## A wanted linear thermal expansion coefficient at 300 K among elemental crystals

The aim is to find, among 9 elemental crystals, one with a linear thermal expansion coefficient at 300 K of 5.32 ×10⁻⁶/K, to within 0.60 ×10⁻⁶/K. Candidates are calculated one after another with PBEsol, using VASP 6.6.1. For each candidate, the Debye temperature is already available from earlier work. The table lists them.

| candidate | structure | elastic Debye temperature (K) |
|---|---|---|
| Cu | P6_3/mmc | 369 |
| Hf | hcp | 241 |
| Au | P6_3/mmc | 155 |
| Cu | R-3m | 373 |
| Si | P6_3/mmc | 620 |
| As | R-3m | 305 |
| Sr | hcp | 136 |
| Zr | hcp | 257 |
| Ca | fcc | 216 |

To choose among the candidates, we use what earlier results show for elemental crystals: a higher Debye temperature mostly comes with a smaller linear thermal expansion coefficient at 300 K. Candidate 1 is Hf. The calculation gives 6.41 ×10⁻⁶/K. Too high, so a higher Debye temperature is wanted next. Zr, with 257 K, gives 5.41 ×10⁻⁶/K. This crystal is the one that was looked for, so the search stops here.